Screening crystals of space group P-4m2 that contain sulfur for a target formation energy

r2SCAN calculations in the unnamed code, one candidate at a time, seek a formation energy of -0.5306 eV/atom (within 0.0300 eV/atom) among 12 crystals of space group P-4m2 that contain sulfur.

The table gives the mean atomic mass, already known, for every candidate.

| candidate | mean atomic mass (u) |
|---|---|
| CuInS2 | 60.62 |
| Al3CuP2S2 | 33.82 |
| Zr2HfTiS8 | 55.44 |
| Ga3CuP2S2 | 49.85 |
| ZnSnS2 | 62.05 |
| Hf2SiGeS2 | 86.97 |
| ZnPbS2 | 84.17 |
| CdHgTeS | 118.16 |
| ZnCuS2 | 48.26 |
| HgPbS2 | 117.98 |
| ZnHgTeS | 106.41 |
| CdHgS2 | 94.28 |

In earlier results for crystals of space group P-4m2 that contain sulfur, the formation energy is mostly higher where the mean atomic mass is higher. Candidates are chosen accordingly. The search starts with Ga3CuP2S2, whose formation energy comes out as -0.6143 eV/atom. This is too low, so a crystal with a higher mean atomic mass comes next: Zr2HfTiS8, with 55.44 u. It gives -1.4566 eV/atom. The result for Zr2HfTiS8 moved away from the target, against the rule of thumb, so mean atomic mass is not all that counts. The search goes on. To bring the value up, CdHgTeS with a higher mean atomic mass (118.16 u) is calculated next: -0.4182 eV/atom. A linear estimate from the last two results places the target near a mean atomic mass of 111.37 u. The closest remaining candidate is ZnHgTeS, at 106.41 u, giving -0.4327 eV/atom. Too high, hence a lower mean atomic mass. Hf2SiGeS2, at 86.97 u, gives -1.2320 eV/atom. By a straight line through the last two results, the target lies at a mean atomic mass of about 104.03 u. CdHgS2 (94.28 u) is nearest and yields -0.5240 eV/atom. The value falls inside the tolerance, so the search stops with this crystal.